It was to be determined which of 15 crystals that contain aluminium has a band gap of 3.02 eV within 0.20 eV. Candidates were calculated one after the other using VASP at the r2SCAN+D4 level. Structural relaxation had been performed with PBE before the calculations reported here. The following table lists the candidates together with their known mean atomic mass.

| candidate | structure | mean atomic mass (u) |
|---|---|---|
| LuAl3O6 | R-3 | 35.2 |
| AlB3N4 | P3m1 | 14.4 |
| AlInHgSe2S2 | C2 | 80.6 |
| Al3GaP4 | P-43m | 34.3 |
| MgAlInO4 | R3m | 32.9 |
| Mg2AlGaIn2O8 | Pm | 35.9 |
| AlGaPN | P3m1 | 35.4 |
| Ga3AlAs4 | P3m1 | 67.0 |
| Mg14AlSb | P-6m2 | 30.6 |
| AlInO3 | R3c | 38.0 |
| InAlSb2 | R3m | 96.3 |
| Al3BiO6 | Cm | 38.6 |
| Al2GaInO6 | P-6m2 | 33.5 |
| AlIn | Cmcm | 70.9 |
| AlGaIn2Sb4 | R3m | 101.7 |

Since, for crystals that contain aluminium, a higher mean atomic mass has mostly been accompanied by a smaller band gap in earlier results, candidates are chosen with this in view. AlGaPN was calculated first, yielding a band gap of 0.00 eV. The value falls short of the target. Accordingly, AlB3N4, whose mean atomic mass is lower at 14.4 u, was calculated next and yielded 4.12 eV. The value exceeds the target. Accordingly, MgAlInO4, whose mean atomic mass is higher at 32.9 u, was calculated next and yielded 3.06 eV. The value of 3.06 eV for MgAlInO4 satisfies the target of 3.02 eV. This concluded the search after three runs.